We look for a crystal with a Debye temperature of 265 K within 20 K among 11 crystals that contain boron. Each candidate gets its own PET-OMAD-S+D3(BJ) calculation in UPET 0.3.1. For each candidate, the table gives the mean nearest-neighbour distance known from earlier calculations.

```
candidate         structure  mean nearest-neighbour distance (Å)
Al2B2AsP3              Amm2                                 2.10
BAs             zinc blende                                 2.05
GaB2Sb2As              Imm2                                 2.18
ScAl3B4N8                Pm                                 1.64
B4As3N                P-43m                                 1.82
B5SbAs2P2             I-4m2                                 2.02
AlB2Sb3              C222_1                                 2.32
Al2In4B2Sb3As5           Pm                                 2.35
BN              zinc blende                                 1.56
Al4B3As6N               R3m                                 2.09
Al3GaB2N6                Cm                                 1.70
```

Earlier results on crystals that contain boron guide the search. In that group, crystals whose mean nearest-neighbour distance is larger mostly have a lower Debye temperature.

First we compute BAs and find a Debye temperature of 631 K. We need a larger mean nearest-neighbour distance and take AlB2Sb3, with 2.32 Å. It returns 356 K. The value lies above the target, so the next candidate has a larger mean nearest-neighbour distance: Al2In4B2Sb3As5 at 2.35 Å, giving 264 K. The result satisfies the target 265 K, so the search ends here. It takes three runs.